# Finding a target effective hole mass among crystals of space group I4/mmm

The task is to find, among 11 crystals of space group I4/mmm, one with an effective hole mass of 1.39 mₑ, within 0.07 mₑ. Candidates are calculated one by one with PBE in VASP.

We start from known values. Earlier calculations give the following band gap for the candidates:

| candidate | band gap (eV) |
|---|---|
| K5Sr2P3 | 0.4 |
| Sr4Sb2O | 1.0 |
| NaAgS | 1.8 |
| NaAgSe | 1.5 |
| Li4AgBr5 | 1.6 |
| Rb2HfI2Cl4 | 3.1 |
| Na4CaTe2Cl2 | 1.1 |
| Ca2ZnN2 | 0.8 |
| Sr2CaMgF8 | 6.1 |
| Ba4CaO5 | 2.1 |
| K2La2Sn3O10 | 1.5 |

Among crystals of space group I4/mmm, earlier results link the two properties. When the band gap is larger, the effective hole mass is mostly larger. The choice follows this.

Start with Sr2CaMgF8. Result: 2.29 mₑ. Since the result is too high, the next candidate has a smaller band gap. This is Rb2HfI2Cl4, with 3.1 eV. Its result: 1.54 mₑ. A straight line through the last two results puts the target at a band gap of about 2.5 eV. Of the candidates left, Ba4CaO5 comes nearest, at 2.1 eV. It gives 1.10 mₑ. After three runs, no crystal was found. The wanted crystal should have a band gap from 2.1 eV to 3.1 eV. This follows from the results and from the rule that guided the search. None of the remaining candidates falls in that window. The nearest value came from Rb2HfI2Cl4: 1.54 mₑ.